**Matching a required minimum direct gap within crystals that contain zinc**

The search covers 12 crystals that contain zinc, and ends when a candidate with a minimum direct gap of 4.22 eV, within 0.06 eV, is found. Each PBEsol calculation is done in FLEUR. These calculations start from structures that had already been relaxed with PBE.

Each candidate's mean atomic mass is available beforehand and is given in the table.

```
candidate          mean atomic mass (u)
MgZnIn4O8 (F-43m)                 48.35
MgZn4O5 (R3m)                     36.58
Zn2TeSe (P3m1)                    84.33
ZnSnO3 (R-3)                      46.42
Mg2Zn2CdO5 (R3m)                  37.18
ZnIn2GeO6 (R-3)                   46.36
MgZn5O6 (P31m)                    37.27
MgZnO2 (R3m)                      30.42
Mg2Zn2SeS3 (Amm2)                 44.32
MgZnAl4O8 (F-43m)                 23.26
ZnSiAs2 (I-42d)                   60.83
Zn2GePbO6 (R3)                    50.66
```

Candidates are picked using a trend seen in earlier results for crystals that contain zinc, where a higher mean atomic mass mostly goes with a smaller minimum direct gap. First, MgZnO2 is calculated: 1.55 eV. The result falls short of the target, so a crystal with a lower mean atomic mass is needed. MgZnAl4O8, with 23.26 u, gives 4.22 eV. This is the crystal being sought, so the search ends here.